The question is which of 11 crystals that contain rhenium has a density of states near the Fermi level of 1.150 states/eV per atom, within 0.030 states/eV per atom. I answer it by calculating the candidates one after another with PBE in Quantum ESPRESSO 7.5. Before these calculations, the structures had been relaxed with PBEsol. The candidates are listed below with their known values of mean atomic mass.

```json
[
  {"candidate": "NiReBi (half-Heusler)", "mean atomic mass (u)": 151.29},
  {"candidate": "MnAl2ReSn2 (P-4m2)", "mean atomic mass (u)": 88.76},
  {"candidate": "Re2Si (I4/mmm)", "mean atomic mass (u)": 133.50},
  {"candidate": "ReMoO6 (P4/mmm)", "mean atomic mass (u)": 47.27},
  {"candidate": "YTaZnRe (F-43m)", "mean atomic mass (u)": 130.36},
  {"candidate": "Fe2ReSi (Heusler)", "mean atomic mass (u)": 81.50},
  {"candidate": "ReW3 (Pm-3n)", "mean atomic mass (u)": 184.43},
  {"candidate": "Re3P2S3 (P-62m)", "mean atomic mass (u)": 89.59},
  {"candidate": "Fe3Re (P6_3/mmc)", "mean atomic mass (u)": 88.44},
  {"candidate": "Re3S3N2 (P-62m)", "mean atomic mass (u)": 85.35},
  {"candidate": "Re3Bi2S3 (P-62m)", "mean atomic mass (u)": 134.10}
]
```

To choose the next candidate, I relied on earlier results for crystals that contain rhenium: in these, a higher mean atomic mass mostly comes with a higher density of states near the Fermi level.

Starting with Re3P2S3, I get 0.700 states/eV per atom for the density of states near the Fermi level. The value is below the target. I therefore chose NiReBi, with its higher mean atomic mass of 151.29 u, and got 1.168 states/eV per atom. This crystal is the one that matches the target of 1.150 states/eV per atom, so the search is complete.